We want to find the thickness of a film with (11-20) faces at which TaN (WC type) has a mean nearest-neighbour distance of 2.131 Å, allowing a tolerance of 0.003 Å. The calculations use PET-OMAD-S in UPET 0.3.1. We were able to run the calculations at 5.9, 7.3, 8.8 and 10.2 Å, and at no other settings.

At 10.2 Å, the starting point, the result is 2.147 Å. With the first run at the extreme setting and its value too high, there is no room to move outward. The search proceeds with 8.8 Å and obtains 2.133 Å. This is within the tolerance of the target, so the search ends here.